# Strain along [001] under uniaxial stress as a means to set the band gap of ZrO2 (P4_2/nmc)

The question is at which strain along [001] under uniaxial stress the band gap of ZrO2 (P4_2/nmc) reaches 4.030 eV, within 0.005 eV. Calculations with PBEsol in VASP 6.6.1 answer it. The available runs are limited to -0.5, 0, +0.5 and +1 %.

The search starts at 0 %. This gives 3.980 eV. This is below the target. A second run, at -0.5 %, is needed to find the direction. It gives 3.931 eV. A straight line through the last two runs reaches the target at about +0.51 %. The nearest setting available is +0.5 %. It gives 4.018 eV. The value moved toward the target but did not reach it. So the next run is at +1 %, further along. It gives 4.032 eV. This meets the target of 4.030 eV within the tolerance. The search is complete.

The following table gives every run in this section, in the order in which it was carried out.

```json
[
  {"strain (%)": 0, "band gap (eV)": 3.980},
  {"strain (%)": -0.5, "band gap (eV)": 3.931},
  {"strain (%)": 0.5, "band gap (eV)": 4.018},
  {"strain (%)": 1, "band gap (eV)": 4.032}
]
```